Target: a bulk modulus of 90.60 GPa, within 5.00 GPa. Candidates: 9 crystals with the wurtzite structure. Method: PET-OMat-S in UPET 0.3.1, one calculation at a time. From earlier calculations, the mean nearest-neighbour distance is known for every candidate. It is listed below.

| candidate | mean nearest-neighbour distance (Å) |
|---|---|
| LiCl | 2.384 |
| GaN | 1.967 |
| CdS | 2.570 |
| FeSe | 2.406 |
| InAs | 2.680 |
| CdO | 2.228 |
| AlAs | 2.480 |
| TaN | 1.986 |
| GaAs | 2.489 |

Earlier data on crystals with the wurtzite structure help here. Those with a larger mean nearest-neighbour distance tend to have a lower bulk modulus. So the mean nearest-neighbour distance points to the next candidate. The first candidate is GaAs. Its bulk modulus comes out at 57.82 GPa. Too low. Next comes a crystal with a smaller mean nearest-neighbour distance, LiCl (2.384 Å). Result: 24.49 GPa. The result for LiCl moved away from the target. This goes against the rule of thumb. So the mean nearest-neighbour distance is not all that counts. The search goes on. Since the result is too low, the next candidate has a smaller mean nearest-neighbour distance. This is CdO, with 2.228 Å. Its result: 91.64 GPa. The tolerance is met, so this is the crystal we wanted.